### The surface energy of films that contain titanium: a targeted screening

Among 11 films that contain titanium, we seek one whose surface energy equals 1.67 J/m² within 0.04 J/m², evaluating the candidates one after another with rigid-ion Morse in LAMMPS. The table below gives the mean nearest-neighbour distance of each candidate, taken from earlier calculations.

| candidate | crystal structure | film | mean nearest-neighbour distance (Å) |
|---|---|---|---|
| TiSnO4(100) | I-4m2 | 5.7 Å | 1.90 |
| TiGeO4(100) | Pmn2_1 | 8.7 Å | 1.81 |
| ZrTiO4(100) | Pmma | 7.8 Å | 1.93 |
| Ti2GeSnO8(010) | Immm | 9.8 Å | 1.89 |
| Li2TiO3(010) | C2/c | 8.6 Å | 1.90 |
| MgTi2O5(001) | Cmcm | 15.0 Å | 1.86 |
| CaTiO3(100) | Pnma | 10.9 Å | 1.98 |
| TiO2(001) | I4_1/amd | 9.6 Å | 1.92 |
| Ti3Zn2O8(0001) | R-3m | 4.7 Å | 1.95 |
| ZrTi3O8(010) | Cmmm | 10.0 Å | 1.92 |
| Sr2TiO4(100) | I4/mmm | 9.7 Å | 2.11 |

Earlier results for films that contain titanium show that those with a larger mean nearest-neighbour distance mostly have a lower surface energy, and this guided the choice of candidates.

We begin with Li2TiO3(010), which gives 2.11 J/m². The value exceeds the target, so the next candidate has a larger mean nearest-neighbour distance. This is CaTiO3(100), with 1.98 Å, and it gives 1.69 J/m². Its value matches the target of 1.67 J/m² within the tolerance, so this crystal is the one the search was looking for.